Task: find the biaxial strain in the (0001) plane at which TaNbN2 (P-6m2) has a density of 11.4 g/cm³ (tolerance 0.1 g/cm³). Calculations are run with PBE in CP2K. Calculations can be carried out at -1.5, 0, +1.5 and +3 % and at no other settings.

A first run at 0 % gives 11.7 g/cm³. Result so far: too high. It is known that stretching a crystal usually lowers its density. Accordingly, +3 % was run next and gave 11.2 g/cm³. By a straight line through the two latest results, the target lies at about +1.8 %. The run at +1.5 %, nearest to it, gives 11.4 g/cm³. This meets the target of 11.4 g/cm³ within the tolerance. No further runs were made.